For Sc2Ge2Te5 (P-3m1), a band gap of 0.68 eV is wanted, within 0.01 eV. The biaxial strain in the (0001) plane that gives it is found from rev-vdW-DF2 calculations in Quantum ESPRESSO 7.5. Only the settings -1.6, -0.8, 0, +0.8 and +1.6 % are available for runs.

First, 0 % is tried. It gives 0.62 eV. The value is too low. Which way to go cannot be told from one run. A second run at −1.6 % gives 0.47 eV.

By a linear estimate, about +0.64 % is needed. This is rounded to +0.8 %. There, 0.68 eV is obtained. This is within the tolerance, and the search ends.

For reference, the runs are tabulated below in the sequence in which they were performed.

```
strain (%)  band gap (eV)
0                    0.62
−1.6                 0.47
0.8                  0.68
```